We want the biaxial strain in the (0001) plane at which Sn3PO4F3 (R3) has a volume per atom of 18.996 Å³, give or take 0.030 Å³. The runs below use PBE in Quantum ESPRESSO. The choice is limited to -1, -0.5, 0, +0.5 and +1 %, so any answer has to be one of those.

Starting at -1 %, the run gives 18.502 Å³.

The value so far is too low. Since stretching a crystal usually gives it more volume, the next setting to try is -0.5 %, and that gives 18.675 Å³.

Fitting a straight line to the last two runs suggests +0.43 %. The closest setting on offer is +0.5 %, and the result is 19.012 Å³.

That meets the target within the tolerance, and the search ends here.